There are 16 crystals that contain zinc to choose from. We look for one with an elastic constant C12 of 81 GPa, within 4 GPa. The elastic constant C12 is calculated with PBEsol in VASP 6.6.1, one candidate at a time. Previous calculations provide the volume per atom for all candidates. They are listed in the following table.

```
candidate	volume per atom (Å³)
Li2ZnGe (F-43m)	14.0
ZnO (wurtzite)	11.9
ZnSn3S4 (Pm-3m)	21.8
CaZnTeSe (P3m1)	31.5
ScZn2 (I4/mmm)	16.4
ZnAg (P4/mmm)	15.2
MnZnC2O6 (R-3)	9.7
ZnCdNiSn (P3m1)	18.6
Hf2ZnCdO6 (R3)	12.1
Zn2AsH (P4/mmm)	14.0
Mg3ZnO4 (P4/mmm)	9.4
Y3Zn2Cu (P4/mmm)	21.2
ZnCO3 (R-3c)	9.3
ZrZn2Ga (P4/mmm)	16.1
Zn3W (Cu3Au type)	13.8
Zn3Sn (Cu3Au type)	17.4
```

The choice is guided by earlier results for crystals that contain zinc. In those, the volume per atom and the elastic constant C12 mostly move in opposite directions. A larger volume per atom therefore points to a lower elastic constant C12.

We begin with Y3Zn2Cu, which gives 55 GPa. We are below the target. Next is Zn3Sn, with a smaller volume per atom of 17.4 Å³. Its result is 53 GPa. The result for Zn3Sn moved away from the target. This goes against the rule of thumb. So the volume per atom is not all that counts. We continue the search. We are below the target. Next is Zn3W, with a smaller volume per atom of 13.8 Å³. Its result is 128 GPa. A linear estimate from the last two results points to a volume per atom near 16.1 Å³. The closest remaining candidate is ZrZn2Ga (16.1 Å³). The result is 84 GPa. The value agrees with 81 GPa within the tolerance. So this crystal is the one we wanted.